### Search over biaxial strain in the plane normal to [111] for the pressure of Au (fcc)

Search over biaxial strain in the plane normal to [111] for Au (fcc). Target pressure: -1.9 GPa ± 0.2 GPa. Method PBEsol, program unnamed. The available settings are -2.16, -0.66, +0.31, +0.55, +1.07 and +1.97 %, and no others can be run.

At +1.07 % the result is -1.2 GPa. As stretching a crystal lowers the pressure in it, a value that is too high calls for a step toward +1.97 %. That run gives -1.8 GPa. This is within tolerance of the target, so the search ends.